### Search for the thickness of a film with (11-20) faces at which AlAg (WC type) reaches a target mean nearest-neighbour distance

It is to be determined at which thickness of a film with (11-20) faces the mean nearest-neighbour distance of AlAg (WC type) reaches 2.6633 Å, within 0.0020 Å. This is answered by calculations with PET-OMat-S in UPET 0.3.1. No setting other than 4.4, 5.8, 7.3 and 8.8 Å can be used in a run.

The search is started at 5.8 Å, where 2.6829 Å is found. As the value exceeds the target and the direction of change is not yet known, a further run at 8.8 Å is carried out. It yields 2.7140 Å.

The value moved away from the target. The setting is therefore changed in the opposite direction, to 4.4 Å, where 2.6643 Å is obtained. With this result inside the tolerance, the search is complete after three runs.